We screen 11 crystals that contain silicon for an effective hole mass of 1.57 mₑ, within 0.07 mₑ, calculating one candidate after another with PBEsol in Quantum ESPRESSO. The band gap of each candidate is known from earlier calculations:

| candidate | structure | band gap (eV) |
|---|---|---|
| TiNiSi | half-Heusler | 0.78 |
| ZrHfSi2O8 | Immm | 1.61 |
| SiGeAs2O | P2_1 | 0.63 |
| TiSiO4 | Cmmm | 1.08 |
| Hf3SiO8 | C2/m | 2.81 |
| ZnSiCS | R3m | 0.82 |
| SiS2 | C2 | 2.18 |
| TiSi2O6 | C222 | 4.28 |
| ZrSi2GeO8 | Imm2 | 2.69 |
| K2Hg3Si2S8 | C2 | 1.57 |
| SiPbO3 | Amm2 | 1.34 |

In crystals that contain silicon, earlier results link a larger band gap mostly to a larger effective hole mass. This trend guides which candidate comes next.

We start with TiNiSi, which gives 1.14 mₑ.

Since the value falls short of the target, K2Hg3Si2S8 follows, with a larger band gap (1.57 eV) and a result of 0.76 mₑ.

The rule of thumb fails for K2Hg3Si2S8, whose result moved away from the target. So the band gap alone does not determine the outcome. The search continues. Since the value falls short of the target, Hf3SiO8 follows, with a larger band gap (2.81 eV) and a result of 2.39 mₑ.

By a straight line through the two latest results, the target lies near a band gap of 2.19 eV. SiS2, at 2.18 eV, is nearest and gives 1.50 mₑ.

The result meets the target of 1.57 mₑ within tolerance, and the search ends with this crystal after four runs.